Screening crystals that contain selenium for a target band gap

Among 10 crystals that contain selenium, the aim is a band gap of 1.5 eV within 0.1 eV. Candidates are calculated one after another with G0W0@PBEsol in VASP 6.6.1. All calculations use structures relaxed beforehand with PBE.

The following table lists the known mean atomic mass of every candidate.

| candidate | structure | mean atomic mass (u) |
|---|---|---|
| Pb4Se3S | Pm-3m | 137 |
| ZnCdSeS | P3m1 | 72 |
| ZnSe | zinc blende | 72 |
| Cs2Se | P6_3/mmc | 115 |
| Mg2SeS | P-4m2 | 40 |
| Na3NbSe4 | I-43m | 60 |
| Li8SeS3 | Pm-3m | 19 |
| Cd2SeS | P-4m2 | 84 |
| Na3SbSe3S | R3m | 57 |
| Na2Li2SeS3 | P3m1 | 29 |

In earlier results for crystals that contain selenium, those with a higher mean atomic mass were mostly the ones with a smaller band gap. This is used to pick the next candidate. The search begins with Mg2SeS, which gives 4.2 eV. This is too high, so a crystal with a higher mean atomic mass comes next: Cs2Se, whose mean atomic mass is 115 u. It gives 3.2 eV. For Pb4Se3S, chosen for its higher mean atomic mass of 137 u after a result that was too high, the calculation gives 0.6 eV. Search outcome: the results so far and the rule guiding the search indicate that the wanted crystal should have a mean atomic mass between 115 u and 137 u. None of the untried candidates falls in that range. The closest value found was that of Pb4Se3S, at 0.6 eV, after three runs.